Choosing the biaxial strain in the (0001) plane at which GaN (wurtzite) attains a required strain normal to the plane

We want the biaxial strain in the (0001) plane at which GaN (wurtzite) has a strain normal to the plane of -0.73 %, within 0.09 %. To find it, runs are made with Tersoff in LAMMPS 22 Jul 2025. Only the settings -1.5, -0.75, +0.75 and +1.5 % are available for calculation.

The first run, at -1.5 %, gives 1.00 %. As things stand the result is too high. We know that a crystal that is stretched in a plane usually gets thinner across it, and this points towards +0.75 %. That setting gives -0.48 %. The last step helped but did not reach the target. The next run, further along at +1.5 %, gives -0.94 %. The target of -0.73 % lies between the results for +0.75 % and +1.5 %, which are neighbouring settings, yet neither result falls within the tolerance. The closer of the two is +1.5 %, with -0.94 %. A straight line between the two results reaches the target at about +1.16 %.